## Strain along [0001] under uniaxial stress as a means of setting the mean nearest-neighbour distance of Cu3SeS2 (P-6m2)

Calculations with PBEsol, run in VASP 6.6.1, are used to locate the strain along [0001] under uniaxial stress at which the mean nearest-neighbour distance of Cu3SeS2 (P-6m2) comes to 2.2455 Å, with a tolerance of 0.0009 Å. Calculations are available at -2.4, -1.2, 0, +1.2 and +2.4 % and at no other settings.

Starting at 0 % gives a value of 2.2415 Å. So far the result is too low. It is known that stretching a crystal usually moves its atoms apart, and this points the search toward +2.4 %. The value there is 2.2506 Å. Fitting a straight line to the last two runs gives an estimate of about +1.1 % for the target. With +1.2 % as the nearest available setting, the result is 2.2459 Å. Since this falls within the tolerance, the search is complete.